My target is a mean nearest-neighbour distance of 2.6693 Å for FeNiPt2 (P4/mmm), with a tolerance of 0.0010 Å. I vary the shear strain between [100] and [001] and calculate each setting with PBE in VASP 6.6.1. For this question I am limited to the settings 0, +0.75, +1.5 and +2.25 %, and I cannot place runs between them.

I started at +0.75 %, which gives 2.6589 Å.

The result lies below the target. To find out which way to go, I added a run at +2.25 %, with a result of 2.6389 Å.

From a straight line through the two most recent points, the target should be near −0.03 %. Running at 0 %, the closest available setting, gives 2.6689 Å.

With that, the target of 2.6693 Å is met within the tolerance, after three runs in total.